To find out which thickness of a film with (001) faces gives LiCl (rock salt) a band gap of 7.055 eV, within 0.006 eV, we carry out a series of HSE06 calculations in VASP. All structures were first relaxed with PBE and then used as they were. Calculations are available only at the following settings: 7.7, 10.3, 12.9 and 15.4 Å.

We begin at 12.9 Å and obtain 7.043 eV. The value is below the target, but a single run does not show the direction, so we try 10.3 Å next and obtain 7.039 eV. The last step went the wrong way, so we go to the other side, to 15.4 Å, which gives 7.058 eV. The result lies within the tolerance of the target value, so no further runs are needed.